**Which of the crystals of two elements has the cohesive energy we want**

The task is to find, among 12 crystals of two elements, a crystal with a cohesive energy of 3.68 eV/atom, to within 0.10 eV/atom, calculating one candidate at a time with RPA@HF in VASP. Before any of this, the structures had been relaxed with a different method, r2SCAN+rVV10.

To guide the choice, this is the mean atomic mass of every candidate, already known:

```
candidate	structure	mean atomic mass (u)
BN	Fmm2	12.41
BN	wurtzite	12.41
CO2	P4_2/mnm	14.67
BN	P6_3/mmc	12.41
CdS	Cmcm	72.23
BN	zinc blende	12.41
MgC2	rutile	16.11
MgS	Cmcm	28.18
CO2	rutile	14.67
MoSe2	R3m	84.63
CO2	Pbcn	14.67
BeC2	rutile	11.01
```

For crystals of two elements, earlier results show that the mean atomic mass and the cohesive energy mostly move in opposite directions, with a higher mean atomic mass going along with a lower cohesive energy, and that guides the search.

We start with CdS, and its cohesive energy comes out as 2.32 eV/atom. Since that is too low, MgS, with a lower mean atomic mass of 28.18 u, is next. Result: 3.63 eV/atom. The result for MgS is 3.63 eV/atom, close enough to 3.68 eV/atom, and that took two runs in total.